Finding the biaxial strain in the (0001) plane that gives SiSn3O8 (R-3) a target volume per atom

We want the volume per atom of SiSn3O8 (R-3) to come to 10.27 Å³, give or take 0.01 Å³, and we look for the biaxial strain in the (0001) plane that does this. Each run is a PBEsol calculation in VASP. Our choice is restricted to -1, -0.5, 0, +0.5 and +1 %, because these are the only settings at which a run can be done.

At 0 %, the starting point, the result is 10.12 Å³. So far the result is too low. We know that stretching a crystal usually gives it more volume, and this tells us which side to move to. The next setting is +0.5 %, and it gives 10.20 Å³. Drawing a straight line through the last two points, we expect the target at about +0.94 %. At +1 %, the nearest setting we can use, the result is 10.27 Å³. Since this lies within the tolerance, we stop here.